The question was at which biaxial strain in the (001) plane the band gap of HfTi2GeO8 (Pmm2) came to 4.39 eV, within 0.03 eV. This was answered by HSE06 calculations in VASP. The calculations started from structures already relaxed with r2SCAN+rVV10. Runs were possible only at -3, -2, -1 and 0 %.

First run at -1 %: 4.12 eV.

Since the value was too low and one run gave no direction, the next run was placed at -2 %. Result: 4.39 eV. This result was close enough to the target of 4.39 eV, within the tolerance, and the search was finished.